We are looking for a crystal among 11 crystals of space group Fd-3m whose density is 8.15 g/cm³, to within 0.30 g/cm³. Each candidate is calculated with PBE in the unnamed code, one after the other.

To guide the choice, the table gives the mean atomic mass of every candidate, which we already have.

| candidate | mean atomic mass (u) |
|---|---|
| NaSc | 34.0 |
| TlH4 | 41.7 |
| Nb2B5 | 34.3 |
| Li2Cd | 42.1 |
| InSe | 96.9 |
| BeBi | 109.0 |
| SiO2 | 20.0 |
| Tl | 204.4 |
| CuRu | 82.3 |
| AgW | 145.9 |
| RbIr | 138.8 |

For crystals of space group Fd-3m, previous results suggest that the mean atomic mass and the density tend to rise together: a higher mean atomic mass mostly means a higher density. The search makes use of this. The first candidate is RbIr, and its density comes out as 9.53 g/cm³. Too high. We therefore moved to a lower mean atomic mass and took BeBi, with 109.0 u. It yields 7.95 g/cm³. The result lies close enough to 8.15 g/cm³, which makes this crystal the one we wanted. The search ended after two runs.